**On the pressure at which GeSn2 (P-3m1) attains a set density**

The pressure is to be found at which GeSn2 (P-3m1) has a density of 5.58 g/cm³, within 0.03 g/cm³. Calculations are done with PBE in GPAW 26.7.0. The available settings are limited to 0, 1.5, 3 and 4.5 GPa.

First, 0 GPa is tried, giving 5.34 g/cm³. The value so far is too low. Since pressure raises the density, 1.5 GPa was run next. It gave 5.52 g/cm³. Progress was made in the right direction, but more is needed. A run at 3 GPa gives 5.68 g/cm³. No setting meets the target. The results for the neighbouring settings 1.5 GPa and 3 GPa bracket 5.58 g/cm³, yet both fall outside the tolerance. 1.5 GPa comes closest, at 5.52 g/cm³. A straight line between the two results reaches the target near 2.1 GPa.